The aim is to find the pressure that brings the volume per atom of CaPd2 (cubic Laves) to 18.145 Å³, to within 0.050 Å³. Each run is a calculation with r2SCAN in VASP. Calculations are available only at 0, 1.5, 3, 4.5 and 6 GPa.

The calculation at 3 GPa, the first in the series, gives 18.374 Å³. So far the value is too high. It is known that pressure lowers the volume per atom, and this points to 6 GPa as the next setting. The calculation there gives 17.941 Å³. The last two runs, joined by a straight line, point to about 4.6 GPa. The nearest setting on offer is 4.5 GPa. It gives 18.150 Å³. Since the value is now within the tolerance, no further runs are needed. The search took three runs in all.